Calculations with RPBE in GPAW are used to locate the strain along [010] under uniaxial stress at which ZnCdSeS (Pmc2_1) has a minimum direct gap of 1.26 eV, within 0.01 eV. The structures were taken from an earlier relaxation with PBEsol. Calculations are available only at -1.2, 0, +1.2 and +2.4 %.

Beginning at 0 %, the calculation returns 1.23 eV. Since the result is too low and its dependence on the setting is not yet known, a second run follows at -1.2 %. It yields 1.26 eV. This meets the target 1.26 eV within the tolerance, and no further run is needed.